## Screening films that contain selenium for a target electron affinity

Target: an electron affinity of 3.41 eV, within 0.05 eV, among 12 films that contain selenium. Each candidate is calculated in turn with PBEsol in GPAW with local orbitals.

From earlier calculations, the band gap of each candidate is:

| candidate | crystal structure | film | band gap (eV) |
|---|---|---|---|
| MgSe(110) | zinc blende | 6.3 Å | 2.61 |
| Zn3SeS2(11-20) | P3m1 | 7.7 Å | 2.29 |
| GaAuTeSe(11-20) | R3m | 8.6 Å | 0.88 |
| ZnCdTeSe(11-20) | P3m1 | 6.4 Å | 1.87 |
| GeSe2(110) | Pa-3 | 9.6 Å | 0.50 |
| Sn2SeS(11-20) | R-3m | 8.3 Å | 0.71 |
| Hg2TeSe(110) | – | 9 Å, Te at the surface | 0.50 |
| CdSe(10-10) | wurtzite | 7.4 Å | 1.38 |
| Zn5Se2S3(110) | – | 10 Å, Se at the surface | 2.15 |
| NaInTeSe(100) | C2/m | 4.0 Å | 2.09 |
| Hg2SeS(110) | – | 9 Å, S at the surface | 0.62 |
| Cd2SeS(110) | P4/mmm | 5.5 Å | 0.70 |

Among films that contain selenium, a larger band gap has mostly gone with a smaller electron affinity in earlier results, and the search uses this as a guide. A first calculation for Cd2SeS(110) returns 4.72 eV. The value is above target. A larger band gap should help, so MgSe(110) (band gap 2.61 eV) was run next and gives 3.42 eV. Since this crystal fits, the search stops after two runs.